**Going through crystals that contain boron to match a Debye temperature**

The goal is to find, among 12 crystals that contain boron, one with a Debye temperature of 387 K to within 30 K. We compute the Debye temperature candidate by candidate, using PET-OMAD-S in UPET 0.3.1.

From earlier calculations we already know the mean nearest-neighbour distance of each candidate:

| candidate | structure | mean nearest-neighbour distance (Å) |
|---|---|---|
| Al5BN6 | P31m | 1.762 |
| GaB2Sb3 | P3m1 | 2.324 |
| Ta6Si2B | P-62m | 2.537 |
| LaRu3B2 | P6/mmm | 2.323 |
| In2BBi2P | I-4m2 | 2.496 |
| YTaB4 | Pmmm | 2.026 |
| GaB2N3 | Imm2 | 1.620 |
| In3BSb4 | P-43m | 2.515 |
| B2SbP | P-4m2 | 2.060 |
| Y3ZrB8 | P6/mmm | 2.113 |
| Mo6BC3 | Amm2 | 2.250 |
| B3AsPN | P3m1 | 1.797 |

Here is what guides the choice: among crystals that contain boron, a larger mean nearest-neighbour distance mostly goes with a lower Debye temperature, going by earlier results. The first candidate is B3AsPN, and it gives 794 K. The value is too high. A crystal with a larger mean nearest-neighbour distance is taken next, Mo6BC3 (2.250 Å), and gives 525 K. Taking a straight line through the last two results, the target lands at a mean nearest-neighbour distance near 2.482 Å, so we try In2BBi2P, at 2.496 Å, and get 183 K. Drawing a straight line through these two points, the target falls near a mean nearest-neighbour distance of 2.349 Å. Closest among the remaining crystals is GaB2Sb3 (2.324 Å), which gives 308 K. The result lies below the target. The next candidate therefore has a smaller mean nearest-neighbour distance, namely LaRu3B2 at 2.323 Å, and gives 404 K. So the search is over, since this crystal is the one being looked for.